Which of 15 crystals of space group C2/m has a volume per atom of 16.2 Å³, within 0.9 Å³? We calculate the volume per atom one candidate at a time with rev-vdW-DF2 in Quantum ESPRESSO.

The mean atomic mass of each candidate is already known and listed below:

```
candidate,mean atomic mass (u)
CoAuBi4,182
PtSnS4,74
GeSnCl4,56
GeP,52
SnBiSbTe4,137
CoPS3,37
AlB2N3,15
Cu2OF2,36
InSe,97
PtSeS,102
As2Se3,77
NbBr4,83
TeBr,104
Nb2PdS6,54
CdSn3O4,67
```

For crystals of space group C2/m, earlier results show that the volume per atom is mostly larger where the mean atomic mass is higher. We let this guide the search.

The calculation for NbBr4, our first candidate, gives a volume per atom of 28.9 Å³. The last value is too high. A lower mean atomic mass points to AlB2N3, at 15 u, which gives 10.4 Å³. Following a straight line through the last two points, we look for a mean atomic mass near 36 u. That leads to Cu2OF2 (36 u), with a result of 11.7 Å³. The result is below the target, which points to a crystal with a higher mean atomic mass. For CdSn3O4, with a mean atomic mass of 67 u, the value obtained is 16.6 Å³. This is the crystal we were looking for, so the search ends here.